Tuning the formation energy of Mg2SiGeN4 (Pc) by share of Mg replaced by Sn

This run series determines the share of Mg replaced by Sn at which the formation energy of Mg2SiGeN4 (Pc) reaches −0.70 eV/atom, within 0.04 eV/atom. Each run is a PBE calculation in SIESTA. The available settings are limited to 0, 25, 50, 75 and 100 %.

Run one uses 75 %. It yields −0.32 eV/atom. This value is too high. A single run does not show which direction lowers it. A second run is therefore made at 50 %. It gives −0.47 eV/atom. Fitting a straight line to the last two runs gives an estimate of 12 %. The run is made at 0 %, the nearest available setting. The result is −0.96 eV/atom. A straight line through the last two runs reaches the target at about 27 %. The nearest available setting is 25 %. The run at 25 % gives −0.69 eV/atom. The target of −0.70 eV/atom is reached within the tolerance. The search stops after four runs.